### Reaching a target lattice parameter a for Mg3P2 (Pn-3m) by adjusting the share of P replaced by Se

In this example we search for a value of the share of P replaced by Se. At that value, the lattice parameter a of Mg3P2 (Pn-3m) should be 6.0157 Å, give or take 0.0030 Å. We use PBEsol in VASP 6.6.1 for every run. Keep in mind that only a few settings are available. They are 0, 6.25, 12.5 and 25 %.

Our starting point is 25 %. There the calculation gives 6.0482 Å.
The first run sat at one end of the range of settings, and its result came out too high. That leaves settings on one side only. The next run, at 12.5 %, gives 6.0158 Å.
This value lies within the tolerance. The search ends after two runs.